## Searching among films that contain gallium for a chosen surface energy

Calculations with r2SCAN in the unnamed plane-wave code are used to identify which of 14 films that contain gallium reaches a surface energy of 0.71 J/m², within 0.04 J/m². The candidates are treated one at a time.

For each candidate, the mean nearest-neighbour distance is already known from previous calculations:

| candidate | crystal structure | film | mean nearest-neighbour distance (Å) |
|---|---|---|---|
| GaInAg2Se4(100) | I-4 | 15.0 Å | 2.47 |
| Al2GaInSbAs3(010) | Cm | 6.2 Å | 2.49 |
| Ti2GaC(11-20) | P6_3/mmc | 4.6 Å | 2.20 |
| GaAlSb2(110) | I-42d | 13.0 Å | 2.65 |
| InGaZnO4(11-20) | R3m | 8.2 Å | 1.94 |
| GaIn2P3(11-20) | P3m1 | 4.1 Å | 2.39 |
| YGaIn2N4(010) | Cm | 3.6 Å | 1.95 |
| Ga2InAs3(100) | I-4m2 | 8.3 Å | 2.47 |
| Li2Ga4PtRh(10-10) | R-3m | 6.3 Å | 2.56 |
| GaCuO2(100) | Pna2_1 | 10.7 Å | 1.85 |
| GaBi(110) | zinc blende | 9.0 Å | 2.74 |
| SrAlGaSe4(100) | P4/nbm | 7.7 Å | 2.51 |
| GaInSbAs(11-20) | R3m | 8.6 Å | 2.57 |
| AlGaInP3(010) | Imm2 | 4.0 Å | 2.32 |

In films that contain gallium, as earlier calculations show, a larger mean nearest-neighbour distance mostly coincides with a lower surface energy. The search takes this tendency as its guide.

Calculated first, GaInAg2Se4(100) has a surface energy of 0.61 J/m².

With the value below the target, GaIn2P3(11-20) is chosen for its smaller mean nearest-neighbour distance of 2.39 Å. Its result is 0.58 J/m².

Despite its mean nearest-neighbour distance, GaIn2P3(11-20) leaves the value further from the target than before. The guide is imperfect, and the search goes on from here. With the value below the target, Ti2GaC(11-20) is chosen for its smaller mean nearest-neighbour distance of 2.20 Å. Its result is 2.50 J/m².

Linear estimation gives a mean nearest-neighbour distance of about 2.38 Å for the target. Among the candidates left, AlGaInP3(010) lies nearest at 2.32 Å, and its result is 0.69 J/m².

This is the crystal the search was meant to find, and it took four runs to reach it.